Searching crystals of space group F-43m that contain oxygen for a target band gap

The task is to pick out, from 12 crystals of space group F-43m that contain oxygen, one with a band gap of 4.54 eV within 0.10 eV. The candidates are calculated singly with r2SCAN in GPAW. From previous calculations we know the mean nearest-neighbour distance for every candidate. Here they are:

```
candidate   mean nearest-neighbour distance (Å)
BaSrMgTeO6                                2.120
TlO4F                                     2.095
TiGeO4                                    1.751
TiCO4                                     1.443
TiSiO4                                    1.655
ZrTiO4                                    1.834
ZrSiO4                                    1.681
TlClO4                                    1.747
SiCO4                                     1.403
SiGeO4                                    1.631
TiSnO4                                    1.820
NaLuCo4O8                                 1.948
```

For crystals of space group F-43m that contain oxygen, past results suggest that a smaller band gap usually comes with a larger mean nearest-neighbour distance. We pick candidates with that in mind.

1. Our first calculation, for TiGeO4, gives 4.85 eV.
2. Too high. Going to a larger mean nearest-neighbour distance, we tried TiSnO4 (1.820 Å) and got 4.65 eV.
3. From the last two points, a straight line suggests a mean nearest-neighbour distance of about 1.858 Å. We picked ZrTiO4, the closest remaining candidate at 1.834 Å, and got 4.50 eV.

So this is the crystal we were looking for, and the search ends after three runs.